Selection from films that contain thallium by electron affinity

For 10 films that contain thallium, the aim was to find one with an electron affinity of 2.021 eV, within 0.070 eV. The electron affinity was obtained one candidate at a time, with PBEsol in GPAW. Earlier calculations have already provided the band gap of every candidate. These values are listed here:

| candidate | crystal structure | film | band gap (eV) |
|---|---|---|---|
| KMg3Tl2Bi3(100) | – | 7 Å, Tl at the surface | 0.25 |
| ZnTl2GeSe4(100) | I-42m | 4.0 Å | 0.84 |
| BaTlSiH(11-20) | P3m1 | 11.3 Å | 0.34 |
| RbTlO(100) | P4/nmm | 7.6 Å | 0.80 |
| CsTlICl(110) | P4mm | 13.7 Å | 2.83 |
| TlMo3Te3(0001) | P6_3/m | 9.1 Å | 0.17 |
| Tl3AsSe3(11-20) | R3m | 9.7 Å | 1.03 |
| Tl3IBr2(11-20) | P-6m2 | 4.5 Å | 2.57 |
| GaTlTe2(101) | I4/mcm | 5.3 Å | 0.67 |
| YTlBr4(010) | Cmmm | 5.2 Å | 3.23 |

Earlier results for films that contain thallium show that those with a larger band gap mostly have a smaller electron affinity, and this was used to guide the choice of candidates.

The search was started with Tl3AsSe3(11-20), which gave 3.632 eV. The result exceeded the target, and CsTlICl(110), whose band gap was 2.83 eV, was chosen for its larger band gap. It gave 2.038 eV. This crystal is therefore the one that was looked for, and the search was ended there.